The task is to pick, from 11 crystals that contain carbon, a crystal whose effective electron mass is 0.755 mₑ, within 0.010 mₑ. The effective electron mass is computed with LDA in CP2K, one candidate after another. The table below lists the minimum direct gap of each candidate, as known from earlier calculations.

<table>
<tr><th>candidate</th><th>structure</th><th>minimum direct gap (eV)</th></tr>
<tr><td>Si5PbC6</td><td>P3m1</td><td>2.3</td></tr>
<tr><td>Si2GeC</td><td>I-42d</td><td>0.5</td></tr>
<tr><td>KCdCO3F</td><td>P-6m2</td><td>1.8</td></tr>
<tr><td>ZrSi5Ge2C4</td><td>R3</td><td>0.9</td></tr>
<tr><td>SiCO4</td><td>F-43m</td><td>6.7</td></tr>
<tr><td>Al4C3</td><td>R-3m</td><td>2.1</td></tr>
<tr><td>SiC</td><td>wurtzite</td><td>4.0</td></tr>
<tr><td>SnPbSeC</td><td>R3m</td><td>0.8</td></tr>
<tr><td>Ge2CO6</td><td>C2</td><td>4.2</td></tr>
<tr><td>ZnCO3</td><td>R-3c</td><td>4.6</td></tr>
<tr><td>ZrSiC2</td><td>R3m</td><td>0.9</td></tr>
</table>

Earlier results show that, for crystals that contain carbon, those with a larger minimum direct gap mostly have a larger effective electron mass. The choice of candidates follows this.

I started with Al4C3, whose effective electron mass comes out as 0.341 mₑ.

Since the result is too low, I moved to a crystal with a larger minimum direct gap, namely SiCO4 (6.7 eV), which gives 0.751 mₑ.

This crystal matches the target within tolerance, which ends the search.